Tuning the density of CaF2 (fluorite) by biaxial strain in the (001) plane

Target: a density of 3.071 g/cm³ for CaF2 (fluorite), within 0.005 g/cm³. Parameter: biaxial strain in the (001) plane. Method: PBE in GPAW 26.7.0. Settings other than -1, -0.5, 0, +0.5 and +1 % cannot be run.

Run 1 at 0 % gives 3.093 g/cm³.

Stretching a crystal usually lowers its density, and the value so far is too high. The next run accordingly uses +1 % and yields 3.047 g/cm³.

A straight line through the last two points meets the target at about +0.48 %, so the next run is at +0.5 %, the nearest available setting. It gives 3.070 g/cm³.

At +0.5 %, the value of 3.070 g/cm³ meets the target. No further runs are needed.